Matching a target lattice parameter a in C (diamond) through the share of C replaced by N

To find the share of C replaced by N at which the lattice parameter a of C (diamond) comes to 3.5632 Å (within 0.0020 Å), I ran PBEsol calculations in the unnamed plane-wave code. The available runs are at 0, 1.85, 3.12 and 6.25 %, and computing at any other setting was not possible.

The first run, at 6.25 %, gives 3.5675 Å. With the first run at the end of the range already too high, the search could only move one way. Running 3.12 % gave 3.5598 Å. In the end no available setting works. The target, 3.5632 Å, lies between the results of the neighbouring settings 3.12 % and 6.25 %, and both fall outside the tolerance. 3.12 % is closest, at 3.5598 Å, and a straight-line estimate between the two puts the target near 4.5 %.